The task is to find the biaxial strain in the (001) plane at which W3MoSi7Ge (Imm2) has a volume per atom of 14.13 Å³, within 0.04 Å³. Calculations with PET-OMat-S, run in UPET, provide the answer. The available runs cover -1.2, 0, +1.2 and +2.4 % and nothing in between.

At 0 %, the first calculation yields 13.86 Å³. The value so far is too low. Since stretching a crystal usually gives it more volume, the next setting to try is +2.4 %, which gives 14.39 Å³.

The last two results, joined by a straight line, suggest about +1.2 %. At +1.2 %, the nearest setting on offer, the value is 14.12 Å³. The value meets the target of 14.13 Å³ within the tolerance. The search is complete after three runs.